Task: among 11 crystals of space group P4/mmm, find one with a transverse speed of sound of 3.06 km/s, within 0.08 km/s. Each candidate is calculated separately with MACE-MPA-0 in MACE 0.3.16. For every candidate, the mean atomic mass is already available:

```
candidate,mean atomic mass (u)
Hf3NbO8,63.0
SrSnPb2,155.2
CsPbBr2Cl,107.1
KNaH2,16.0
ZrZn2Ga,72.9
VCrCN,32.2
LaSnPb2,168.0
TiRu2Ge,80.7
HfAlNi6,69.7
BaTa2PbO6,80.2
SrNb2PbO6,57.7
```

To pick the next candidate, we use a trend seen in earlier results for crystals of space group P4/mmm: a higher mean atomic mass mostly comes with a lower transverse speed of sound. As a first candidate, BaTa2PbO6 gives 2.65 km/s. That is too low, so the next candidate should have a lower mean atomic mass: Hf3NbO8, with 63.0 u. It gives 3.25 km/s. A straight line through the last two results puts the target at a mean atomic mass of about 68.4 u. Among the candidates left, HfAlNi6 comes nearest (69.7 u), and it gives 3.08 km/s. That is within the tolerance, so this crystal is the answer, found after three runs.